The search covers 11 crystals that contain arsenic, looking for a band gap of 0.295 eV within 0.050 eV, and each candidate is calculated individually with PBE in Quantum ESPRESSO 7.5. The geometries used here come from an earlier relaxation with PBEsol. The mean atomic mass, known beforehand for all candidates, is given in the table below.

| candidate | mean atomic mass (u) |
|---|---|
| FeAs2 (Pnnm) | 68.56 |
| GaAlAs2 (Pmc2_1) | 61.64 |
| In4SbAsP2 (Pmm2) | 89.74 |
| ZrAsP (Pmc2_1) | 65.71 |
| Al3SbAs2 (Imm2) | 58.76 |
| Al4AsP3 (P-43m) | 34.47 |
| In4AsP3 (R-3m) | 78.39 |
| AlGa2As3 (Imm2) | 65.20 |
| GaIn4Sb2As3 (R3m) | 99.73 |
| Al4As3P (P-43m) | 45.46 |
| Al3SbAsP (P3m1) | 51.43 |

Earlier results for crystals that contain arsenic show that those with a higher mean atomic mass mostly have a smaller band gap, which helps guide the choice of the next candidate.

Al3SbAsP was calculated first and gives a band gap of 0.538 eV. The result is too high, so a crystal whose mean atomic mass is higher comes next. That is GaAlAs2 (61.64 u), which gives 1.009 eV. For GaAlAs2 the value went the wrong way despite the rule of thumb, which shows that the mean atomic mass alone does not decide the outcome. Even so, the search goes on. As the result lies above the target, the search continues with In4SbAsP2, where the mean atomic mass is higher at 89.74 u, and obtains 0.000 eV. Following a linear estimate based on the last two results, a mean atomic mass near 81.52 u should hit the target. Among the candidates left, In4AsP3 (78.39 u) is nearest and gives 0.000 eV. That is too low, so the next candidate should have a mean atomic mass that is lower: FeAs2, with 68.56 u. It gives 0.289 eV. This is the one we were after, which ends the search after five runs.